Ta4NbC5 (R-3m): adjusting biaxial strain in the (0001) plane to reach a given density

This entry determines, by PET-MAD-S 1.6 calculations in UPET, the biaxial strain in the (0001) plane at which Ta4NbC5 (R-3m) attains a density of 13.128 g/cm³ within 0.010 g/cm³. The available settings are limited to -1.5, -1, -0.5 and 0 %. No other settings can be run.

The run at 0 % comes first and gives 13.065 g/cm³. Because stretching a crystal usually lowers its density, a value that is too low tells me which side to search. I choose −1 % and obtain 13.191 g/cm³.

Drawing a straight line through the two latest results, I expect the target at roughly −0.50 %. The nearest setting I can use is −0.5 %. It gives 13.126 g/cm³. This is within the tolerance, so I stop here.